**Exercise: screening crystals of space group Cm that contain nitrogen for a chosen formation energy**

Among 12 crystals of space group Cm that contain nitrogen, which one has a formation energy of −0.878 eV/atom, within 0.050 eV/atom? I find out with SevenNet-0 calculations in SevenNet, one crystal at a time. Earlier calculations give the volume per atom for each candidate, as listed here.

| candidate | volume per atom (Å³) |
|---|---|
| Al3In2BN6 | 11.45 |
| Hf3Nb3CrN7 | 11.16 |
| HfTa2Nb3N6 | 11.07 |
| YScAl2N4 | 11.17 |
| Ga6PN5 | 13.17 |
| Zr2HfNb2N5 | 11.77 |
| Y3Sc2GaN6 | 13.05 |
| Al3GaIn2N6 | 12.46 |
| Hf2Ti3VN6 | 10.28 |
| Al2Ga2AsN3 | 13.87 |
| Al2Ga3InAs5N | 22.60 |
| In7As2P3N2 | 23.68 |

To pick candidates, I rely on what earlier results show for crystals of space group Cm that contain nitrogen: those with a larger volume per atom mostly have a higher formation energy.

I begin the search with Al3In2BN6 and obtain −0.677 eV/atom.

Since the value is too high, I move to Hf2Ti3VN6, whose volume per atom is smaller at 10.28 Å³. The result is −1.646 eV/atom.

From a linear estimate through the last two results, I expect the target near a volume per atom of 11.21 Å³. The closest remaining candidate is YScAl2N4, at 11.17 Å³. It yields −1.376 eV/atom.

At this point I have to report that the search found nothing. From the rule I followed and the results collected, the volume per atom of the wanted crystal should lie between 11.17 Å³ and 11.45 Å³. No candidate still on my list has a volume per atom in that range. For comparison, the closest result was Al3In2BN6's, −0.677 eV/atom.